# Finding the pressure that gives MgAl2SnO6 (R32) a prescribed band gap

The band gap of MgAl2SnO6 (R32) is to be brought to 1.678 eV, with a tolerance of 0.010 eV, by varying the pressure. All values are obtained from PBEsol calculations in the unnamed plane-wave code. Calculations can be carried out at the following settings only: 0, 4, 8 and 12 GPa.

A starting value of 1.755 eV is obtained at 12 GPa.

The value from the first run, made at a limiting setting, is too high. The search is thus confined to one side, and 4 GPa is tried next, giving 1.654 eV.

As the target lies between the outcomes at 4 GPa and 12 GPa, the next run is placed at 8 GPa. This yields 1.706 eV.

Between 4 GPa and 8 GPa, which are neighbours among the available settings, the result passes through 1.678 eV. Neither value is within the tolerance, however. The setting 4 GPa comes closest, giving 1.654 eV. If a straight line is drawn between the two results, the target is met at about 5.8 GPa.